## Finding a specified volume per atom among crystals that contain oxygen

This protocol describes a search through 13 crystals that contain oxygen for a volume per atom of 7.793 Å³, within 0.300 Å³. The candidates are calculated one by one with MACE 0.3.16 at the MACE-MPA-0+D3(BJ) level. The following table gives the known mean atomic mass of the candidates.

| candidate | structure | mean atomic mass (u) |
|---|---|---|
| Sc2InCu3O6 | C2/m | 40.9 |
| MgZn4O5 | R3m | 36.6 |
| Ga2InBiO6 | R3 | 55.9 |
| Rb2CdSeSO6 | R-3m | 44.6 |
| La4S5O | Cm | 73.2 |
| AlGaO3 | R32 | 28.9 |
| In6WO12 | R-3 | 56.0 |
| NaLiTa2O6 | R32 | 48.8 |
| La2Si3O9 | P6_3/m | 36.1 |
| LaScNb2O8 | C2 | 41.5 |
| SiO2 | P4_2/mnm | 20.0 |
| AlIn3Cu4O8 | C2/m | 47.1 |
| Na4Zn2GeSnO8 | P-1 | 33.9 |

Previous results for crystals that contain oxygen suggest a rule we can use here: a higher mean atomic mass mostly comes with a larger volume per atom. We pick candidates accordingly.

We start with AlGaO3 and obtain a volume per atom of 9.183 Å³.

The value exceeds the target. A candidate with a lower mean atomic mass is SiO2 (20.0 u), and its result is 7.986 Å³.

The search is complete: this is the crystal we were after, found after two runs.